### Tuning the change in volume per atom of Sr2TaAlO6 (P4/mmm) by pressure

Using VASP 6.6.1 with PBEsol, the search determines the pressure at which the change in volume per atom of Sr2TaAlO6 (P4/mmm) equals -2.16 %, within a tolerance of 0.10 %. Runs are possible only at the following settings: 2, 4, 6 and 8 GPa.

The initial run is made at 8 GPa and returns -3.97 %.

With the starting setting at the edge of what is available and its result below the target, the search can only proceed in one direction. It moves to 4 GPa, where the calculation returns -2.10 %.

The target is met at 4 GPa, with -2.10 %, and the workflow finishes after two runs.